**Searching films that contain hafnium for a target ionisation energy**

Candidates: 9 films that contain hafnium. Wanted: an ionisation energy of 7.406 eV, tolerance 0.100 eV. The ionisation energy is computed candidate by candidate with r2SCAN in the unnamed code.

For each candidate, the mean nearest-neighbour distance is already known from earlier calculations. The values are:

```
candidate         crystal structure    film  mean nearest-neighbour distance (Å)
La2MgHfO6(11-20)                R-3   8.6 Å                               2.0835
ScHfTaO6(100)                P4_2nm   7.2 Å                               1.9515
ThHfSi2O8(100)                I-4m2   3.4 Å                               1.7142
HfGeSe(100)                  P4/nmm  11.1 Å                               2.6801
HfNbO4(010)                    Pmmn   7.2 Å                               1.9978
HfSe2(001)                   P2_1/c   9.9 Å                               2.5644
HfO2(001)                    P2_1/c  10.5 Å                               1.9946
HfNF(110)              half-Heusler  16.3 Å                               2.1612
Na2HfZnO4(010)                 C2/m   4.7 Å                               2.0406
```

The search relies on earlier results for films that contain hafnium. In these, the ionisation energy is mostly lower where the mean nearest-neighbour distance is larger.

HfGeSe(100) is calculated first. It gives 4.462 eV. Too low. So the next pick has a smaller mean nearest-neighbour distance. HfNF(110), with 2.1612 Å, gives 5.153 eV. The value is too low, so the search moves to a smaller mean nearest-neighbour distance. ScHfTaO6(100) has 1.9515 Å, and its result is 7.939 eV. Drawing a straight line through the last two results gives a mean nearest-neighbour distance of about 1.9916 Å. HfO2(001), at 1.9946 Å, is the nearest candidate left. Its result is 7.475 eV. The target was 7.406 eV. This crystal meets it. No further candidates are needed.